The target is a lattice parameter c of 2.8888 Å for LiTi3O4 (Cmmm), with a tolerance of 0.0050 Å. The setting varied is pressure. Each run is a PBE calculation in the unnamed code. The choice of setting is limited to 0, 5, 10, 15 and 20 GPa.

The first calculation is done at 5 GPa. It gives 2.9357 Å. The value so far is too high. It is known that pressure usually shortens the lattice parameters. The next setting is therefore 15 GPa. It gives 2.8859 Å. This lies close enough to the target of 2.8888 Å. The search stops after two runs. Interpolation between the runs puts an exact value of 2.8888 Å at about 14.42 GPa.